This part asks at which biaxial strain in the (100) plane the band gap of Ba2ZrTiO6 (Amm2) comes to 2.898 eV, with a tolerance of 0.010 eV. To answer this, calculations were run with PBE in the unnamed code. Only a fixed set of settings is available for the runs, namely -2, -1, 0, +1 and +2 %.

Starting at +2 %, the calculated value is 2.976 eV.
Since the first result was too high and it came from the setting at the very end of the range, the search had to move in the only direction left. This led to +1 %, which gave 2.905 eV.
The result is within the tolerance, so the search is complete after two runs.